This search looked among 11 crystals of two elements for one with a minimum direct gap of 4.886 eV, within 0.100 eV. Candidates were calculated one after another using PBE0@PBE in GPAW. Relaxed structures were taken from prior r2SCAN+D3(BJ) calculations.

The mean atomic mass was available for all candidates before the search and is shown in the following table.

\begin{tabular}{lrr}
\hline
candidate & structure & mean atomic mass (u) \\
\hline
AuCl3 & P2\_1/c & 75.8 \\
HgI & I4/mmm & 163.7 \\
P4S5 & P2\_1/m & 31.6 \\
Li2S & rutile & 15.3 \\
HfS3 & P2\_1/m & 68.7 \\
GaSe & P6\_3mc & 74.3 \\
PbF4 & I4/mmm & 56.6 \\
GeP & C2/m & 51.8 \\
InSe & P-6m2 & 96.9 \\
LiCl & I4/mmm & 21.2 \\
In2Te5 & Cmc2\_1 & 123.9 \\
\hline
\end{tabular}

Earlier results for crystals of two elements showed that those with a higher mean atomic mass mostly had a smaller minimum direct gap. This guided the choice of candidates.

The search started from In2Te5, which gave 2.103 eV. This was too low, so a crystal with a lower mean atomic mass came next: PbF4, with a mean atomic mass of 56.6 u. It gave 4.914 eV. The value was within the tolerance, so this crystal was taken as the result of the search.